Calculations with PBEsol+D3(BJ), run in GPAW 26.7.0, are made one candidate at a time to find which of 10 crystals of space group R-3m reaches a density of 3.443 g/cm³, within 0.100 g/cm³. Already available for all candidates is the mean atomic mass, shown in the table.

| candidate | mean atomic mass (u) |
|---|---|
| GaS | 50.89 |
| MgPbS2 | 73.91 |
| MgCl2 | 31.74 |
| HgPbS2 | 117.98 |
| B6Bi | 39.12 |
| CsICl2 | 82.68 |
| NaInS2 | 50.48 |
| B6As | 19.97 |
| B6Sb | 26.66 |
| B6P | 13.69 |

For crystals of space group R-3m, earlier results suggest that the mean atomic mass and the density tend to rise together. Candidates with a higher mean atomic mass are therefore expected to have a higher density. The first candidate is B6Sb, and its density comes out as 4.433 g/cm³. Too high. A lower mean atomic mass should help, so B6P (13.69 u) comes next and yields 2.669 g/cm³. Next comes B6As, whose mean atomic mass of 19.97 u is closest to the linear estimate of 19.38 u. Its result is 3.683 g/cm³. No match was found. The expected mean atomic mass lies between 13.69 u and 19.97 u, based on the results collected and on the rule that steered the search. None of the candidates not yet tried falls inside this interval. The one that came closest was B6As, with 3.683 g/cm³.